**Finding the pressure that gives CaAl2 (cubic Laves) a chosen lattice parameter a**

At what pressure does the lattice parameter a of CaAl2 (cubic Laves) come to 7.9973 Å, give or take 0.0050 Å? This search answers the question with PET-MAD-S 1.6 calculations run in UPET. Runs are available at 0, 0.5, 1, 1.5 and 2 GPa and at no other settings.

At 2 GPa, the starting point, the calculation yields 7.9049 Å. The value obtained so far is too low. Since pressure usually shortens the lattice parameters, the next run uses 1.5 GPa, which gives 7.9265 Å. At 0 GPa, the available setting closest to the linear estimate of -0.14 GPa from the last two runs, the result is 7.9957 Å. With this result inside the tolerance, we stop after three runs.

All runs discussed so far are collected in the following table, in the order they were carried out.

```
pressure (GPa),a (Å)
2,7.9049
1.5,7.9265
0,7.9957
```